This section looks for the biaxial strain in the (010) plane at which the density of LaAgTeS (P2_1/c) comes to 6.70 g/cm³ (to within 0.01 g/cm³). The calculations use PBE in VASP 6.6.1. Calculations can be run only at the following settings: -1.6, -0.8, 0, +0.8 and +1.6 %.

The first run, at 0 %, gives 6.58 g/cm³.

So far the result is too low. Given that stretching a crystal usually lowers its density, the setting on the side indicated is -1.6 %, and it yields 6.70 g/cm³.

This is within the tolerance of the target, and the search is complete.